Among 15 crystals that contain silicon, I wanted one with a bulk modulus of 118 GPa, to within 9 GPa. The bulk modulus was calculated with r2SCAN in VASP for one candidate at a time.

From earlier calculations I have the formation energy for every candidate:

```
candidate,formation energy (eV/atom)
GeSiO3 (cubic perovskite),-1.82
TaSi2 (P6_222),-0.45
SiO2 (rutile),-2.92
RuSi (CsCl type),-0.64
Cu2HgSiS4 (I-42m),-0.50
HfPtSi (Pnma),-1.17
SrSi2 (P4_332),-0.42
Ni3PtSi8 (Pm-3m),-0.34
Si3Ge2C (Cmc2_1),0.08
SiC (P6_3mc),-0.36
Si5Sn3 (P-43m),0.15
Co2Si3Ge (Pn-3m),-0.29
TaSi (Cmmm),-0.22
Si2Sn (I-4m2),0.15
IrSi (P2_13),-0.60
```

Earlier results for crystals that contain silicon show that those with a higher formation energy mostly have a lower bulk modulus. I used this to guide the choice. I started with Ni3PtSi8, which gives 161 GPa. Above the target, so I went to a higher formation energy. Si3Ge2C (0.08 eV/atom) gives 117 GPa. This crystal is the match, and the search is finished after two runs.